# A crystal with a chosen maximum zone-centre phonon frequency without LO shift from among crystals that contain germanium

This search covers 15 crystals that contain germanium and targets a maximum zone-centre phonon frequency without LO shift of 318 cm⁻¹ within 20 cm⁻¹. The maximum zone-centre phonon frequency without LO shift is calculated for each candidate in turn, with PBEsol in the unnamed plane-wave code.

We start from the mean nearest-neighbour distance of the candidates, as found in earlier calculations.

```
candidate          mean nearest-neighbour distance (Å)
V2GeC (C2/m)                                      2.15
HfMnIrGe (F-43m)                                  2.65
Sr2HfGeO6 (Fm-3m)                                 2.09
VWSi3Ge (P4mm)                                    2.57
Pd4SiGe (P4/mmm)                                  2.46
TiRu2Ge (P4/mmm)                                  2.61
LiGePb (P6_3/mmc)                                 2.94
LaAl2Ge2 (P-3m1)                                  2.66
Ge3CO8 (C2)                                       1.60
HfTaV2Ge2 (P4mm)                                  2.59
Ti2SiGe (P2_1/m)                                  2.50
MnRu2Ge (Heusler)                                 2.57
NbGe2Sn (Pmm2)                                    2.62
W2Ge3 (I4/mmm)                                    2.67
NaMgGe (P4/nmm)                                   2.89
```

For crystals that contain germanium, earlier results suggest that the maximum zone-centre phonon frequency without LO shift is mostly lower where the mean nearest-neighbour distance is larger, and the search follows this trend. NbGe2Sn comes first, and its maximum zone-centre phonon frequency without LO shift is 283 cm⁻¹. Since the value falls short, we try VWSi3Ge, whose mean nearest-neighbour distance is smaller at 2.57 Å. It gives 400 cm⁻¹. To bring the value down, the search moves to a larger mean nearest-neighbour distance and takes TiRu2Ge (2.61 Å), which gives 316 cm⁻¹. The search ends here, since this crystal is the one that matches 318 cm⁻¹.